We want to find the biaxial strain in the (010) plane that brings the maximum zone-centre phonon frequency without LO shift of WMo (Cmmm) to 223 cm⁻¹, give or take 2 cm⁻¹, using LDA in GPAW. Runs can be done at 0, +1.5, +3 and +4.5 %, but not at any setting in between or beyond.

We start at 0 % and get 255 cm⁻¹. Starting at one end of the range gave a value above what we want. From here the search can only go one way, so we try +3 %. The result is 232 cm⁻¹.

A straight line through the last two runs reaches the target at about +4.2 %. The nearest available setting is +4.5 %, which gives 223 cm⁻¹. This result is close enough, so no further runs are needed.